On the biaxial strain in the (001) plane required for a given in-plane stress of Li6Hf2O7 (C2/c)

For Li6Hf2O7 (C2/c), the biaxial strain in the (001) plane is sought at which the in-plane stress comes to 6.9 GPa, within 0.8 GPa. Each run is a calculation with PBE in VASP. The set of settings at which calculations were possible is limited to -3, -1.5, +1.5 and +3 %.

A first run is made at −3 %, giving −8.8 GPa. At this stage the result is too low. It is known that more stretching needs more tensile stress, and the search therefore moves to −1.5 %. This setting gives −4.2 GPa. A straight line through the last two results reaches the target at about +2.1 %. The nearest available setting is +1.5 %, which gives 3.8 GPa. Drawing a straight line through the two most recent results suggests about +2.7 %. The run is therefore made at +3 %, the nearest available setting, and yields 7.0 GPa. The result is therefore within the tolerance, and the search concludes.